The band gap across crystals that contain magnesium and the search for a target value

Which of 14 crystals that contain magnesium has a band gap of 3.22 eV, within 0.30 eV? The band gap is calculated for one candidate at a time with PBEsol in Quantum ESPRESSO. The crystal structures had been relaxed with r2SCAN before these calculations. As a guide, the known values of the mean atomic mass are listed below for each candidate.

```json
[
  {"candidate": "MgF2", "structure": "fluorite", "mean atomic mass (u)": 20.8},
  {"candidate": "SrMgC2O6", "structure": "Pmc2_1", "mean atomic mass (u)": 23.2},
  {"candidate": "MgAl2In2CdS8", "structure": "Imm2", "mean atomic mass (u)": 48.3},
  {"candidate": "MgV2O6", "structure": "Fm-3m", "mean atomic mass (u)": 24.7},
  {"candidate": "YMg2NbO6", "structure": "Cc", "mean atomic mass (u)": 32.6},
  {"candidate": "Mg5ZnO6", "structure": "P4/mmm", "mean atomic mass (u)": 23.6},
  {"candidate": "Sr2CaMgC4O12", "structure": "Pm", "mean atomic mass (u)": 24.0},
  {"candidate": "Mg3HgSe2S2", "structure": "Cm", "mean atomic mass (u)": 61.9},
  {"candidate": "MgIn4CdS8", "structure": "F-43m", "mean atomic mass (u)": 60.9},
  {"candidate": "Mg5CdO6", "structure": "P4/mmm", "mean atomic mass (u)": 27.5},
  {"candidate": "Mg2PdPt", "structure": "Heusler", "mean atomic mass (u)": 87.5},
  {"candidate": "Y2MgAu2Sn", "structure": "P3m1", "mean atomic mass (u)": 119.1},
  {"candidate": "Mg4HfSiO8", "structure": "C2/m", "mean atomic mass (u)": 30.8},
  {"candidate": "MgF2", "structure": "rutile", "mean atomic mass (u)": 20.8}
]
```

Among crystals that contain magnesium, a higher mean atomic mass has mostly gone together with a smaller band gap in earlier results, and the choice of candidates is guided by this. Starting with MgF2 (fluorite), we obtain a band gap of 6.29 eV. With the result above the target, we continue with MgIn4CdS8, whose mean atomic mass is higher at 60.9 u. It gives 1.37 eV. A linear estimate from the last two results places the target near a mean atomic mass of 45.8 u. The closest remaining candidate is MgAl2In2CdS8 (48.3 u), which yields 1.76 eV. With the result below the target, we continue with Mg4HfSiO8, whose mean atomic mass is lower at 30.8 u. It gives 3.36 eV. No further crystals need to be examined, since this one meets the target within the tolerance.